### Finding a crystal with a set change in volume per atom among point defects in crystals that contain nickel

This search covers 14 point defects in crystals that contain nickel and looks for a change in volume per atom of 2.07 % within 0.20 %, using PBEsol as implemented in CP2K for one candidate after another. The following table collects the distance to the site's neighbours of the candidates from earlier calculations.

```
candidate   crystal structure                                             defect  mean distance to neighbours (Å)
NiS                 NiAs type                                           5.56% Cu                           2.4263
NiPt3Si4                   Pm                                             25% As                           2.6529
TiNiSn                  I-4m2   25% Nb, +0.75% biaxial strain in the (001) plane                           2.5652
AlNi2AuSb2                R3m                         Sn-doped, cell of 24 atoms                           2.5737
NiPdSi                  P-62m                                           16.7% Ge                           2.5303
Al4Ni3                   C2/m                                           16.7% Pd                           2.6976
Zn4Ni3Cu               I4/mmm  8.33% Ag, +1.6% biaxial strain in the (001) plane                           2.6440
CaNiH3       cubic perovskite                         Pb-doped, cell of 40 atoms                           2.6055
Co3NiSi8                 Pmmm                         Fe-doped, cell of 24 atoms                           2.2994
HfNi2Si2               I4/mmm                                             25% Cu                           2.2945
SrHfNi2Bi2                R3m                                             25% Al                           2.9279
InNi3Sn2               P6/mmm                         Ga-doped, cell of 36 atoms                           2.5460
NiMo                   P4/mmm     25% W, +1.6% biaxial strain in the (001) plane                           2.6342
ZnNiSn2                 P-3m1     25% Ag, −2% biaxial strain in the (0001) plane                           2.7958
```

To pick candidates we lean on earlier results for point defects in crystals that contain nickel: those with a larger distance to the site's neighbours mostly have a larger change in volume per atom. The first candidate is Pb-doped CaNiH3. Its change in volume per atom comes out as 1.58 %. Since we fell short, we look for a larger distance to the site's neighbours. NiMo with 25% W, at 2.6342 Å, gives 0.06 %. The value for NiMo with 25% W moved the wrong way, which shows that the distance to the site's neighbours is not the whole story. We keep going. Since we fell short, we look for a larger distance to the site's neighbours. ZnNiSn2 with 25% Ag, at 2.7958 Å, gives 1.94 %. This is close enough to the target of 2.07 %, and the search ends with this crystal after three runs.